The target is a mean nearest-neighbour distance of 2.9365 Å ± 0.0020 Å for In3Te4 (R-3m). The required biaxial strain in the (0001) plane is found from LDA runs in SIESTA 5.4.2. The accessible settings are restricted to 0, +0.8, +1.6 and +2.4 %.

The first run, at 0 %, gives 2.9315 Å. The current value is too low, and stretching a crystal usually moves its atoms apart. The search therefore moves to +1.6 %, with 2.9505 Å. The target falls between 0 % and +1.6 %. The intermediate setting +0.8 % gives 2.9408 Å. The search ends without a match. The target of 2.9365 Å falls between the results for 0 % and +0.8 %, adjacent settings, yet neither is within tolerance. The nearest is +0.8 % (2.9408 Å). Interpolating linearly, the target would be reached at about +0.43 %.